# Adjusting the density of Zn2SeS (P-4m2) by biaxial strain in the (001) plane

The aim is to find the biaxial strain in the (001) plane at which the density of Zn2SeS (P-4m2) reaches 4.634 g/cm³, within 0.006 g/cm³. This is determined by calculations with PBE in VASP. Calculations are available only at the following settings: -1, 0, +1 and +2 %.

The search begins at 0 %, where the result is 4.596 g/cm³. With the value too low, the relation that stretching a crystal usually lowers its density determines the side on which to continue. The run at −1 % returns 4.635 g/cm³. The result matches the target within the tolerance, and the workflow stops after two runs.